# Crystals of space group Fm-3m: picking one by its density

We have 13 crystals of space group Fm-3m and want one whose density is 3.975 g/cm³, give or take 0.200 g/cm³. We calculate the density for one candidate after another with r2SCAN+rVV10 in the unnamed code. Here is the mean atomic mass for all the candidates, known before we begin:

| candidate | mean atomic mass (u) |
|---|---|
| Ba2ZrPbO6 | 66.91 |
| Ba2TaAlO6 | 57.86 |
| ZrSnPb2O6 | 72.03 |
| SrGeF6 | 34.28 |
| Sr2HfSnO6 | 56.84 |
| Ba2NbAlO6 | 49.05 |
| Sr2HfPbO6 | 65.69 |
| Li6MnCl8 | 25.35 |
| ZrCoF6 | 33.02 |
| Sr2HfGeO6 | 52.24 |
| Sr2ZrTiO6 | 41.03 |
| SrNb2PbO6 | 57.66 |
| Fe7Co | 56.23 |

Among crystals of space group Fm-3m, a higher mean atomic mass mostly goes with a higher density, judging by earlier results. That guides our choice here.

1. Our first calculation, for SrNb2PbO6, gives a density of 7.274 g/cm³.
2. Since we're above the target, we try SrGeF6, with its lower mean atomic mass of 34.28 u. It gives 3.093 g/cm³.
3. The linear estimate from our last two results points to a mean atomic mass of about 39.21 u. We take Sr2ZrTiO6, nearest at 41.03 u, and get 5.267 g/cm³.

Here the search comes up empty. The rule and the data so far tell us to look for a mean atomic mass between 34.28 u and 41.03 u. We go through the remaining candidates, and none of them lies there. Of all the results, the value for SrGeF6, 3.093 g/cm³, comes nearest.